**The strain along [0001] under uniaxial stress at which GaN (wurtzite) reaches a target volume per atom**

The aim was to find the strain along [0001] under uniaxial stress that brings the volume per atom of GaN (wurtzite) to 11.81 Å³, within 0.01 Å³. The calculations used optB88-vdW in VASP. The accessible settings are restricted to -1.6, -0.8, 0, +0.8 and +1.6 %.

The first run, at 0 %, gave 11.69 Å³. So far the result is too low. It is known that stretching a crystal usually gives it more volume. The search therefore moves to +1.6 %. There the value is 11.81 Å³. This meets the tolerance. In total, the search required two runs.